The question is which of 8 crystals that contain copper reaches a volume per atom of 14.2 Å³, to within 0.1 Å³. Each candidate is calculated in turn using PBE+U in VASP.

Below, the table lists the mean atomic mass of each candidate, which is already known.

| candidate | mean atomic mass (u) |
|---|---|
| GdCuO2 (Ibam) | 63 |
| FeCuW2O8 (C2/c) | 51 |
| YCr3CuO8 (P3m1) | 34 |
| Ni6CuO8 (Fm-3m) | 36 |
| VMn3Cu4O8 (C2/m) | 37 |
| V3CuO7 (R-3) | 30 |
| MnFe3Cu4O8 (R-3m) | 38 |
| Cs3NiCuO4 (Cmcm) | 65 |

Among crystals that contain copper, a higher mean atomic mass has mostly come with a larger volume per atom in earlier results. The search used this to decide which candidate to try.

1. The first candidate is Ni6CuO8, and its volume per atom comes out as 9.8 Å³.
2. This is too low, so a crystal with a higher mean atomic mass is next: FeCuW2O8, whose mean atomic mass is 51 u. It gives 11.6 Å³.
3. The result is below the target, so we choose a crystal with a higher mean atomic mass, namely GdCuO2 (63 u). It gives 14.1 Å³.

This crystal meets the target within the tolerance, which ended the search after three runs.